The target is a density of 3.79 g/cm³ ± 0.01 g/cm³ for Al2GaAs2P (I-4m2). The biaxial strain in the (001) plane is varied, and each setting is evaluated with PBE+D3(BJ) in GPAW 26.7.0. The runs are restricted to the settings 0, +1, +2 and +3 %.

The first setting tested was +3 %, giving 3.72 g/cm³. It is known that stretching a crystal usually lowers its density. Because the current value is too low, +2 % was chosen next, and it yielded 3.75 g/cm³. A linear estimate from the last two results places the target near +0.7 %. The closest available setting is +1 %, which gave 3.79 g/cm³. This is within the tolerance of the target, and the search was ended after three runs.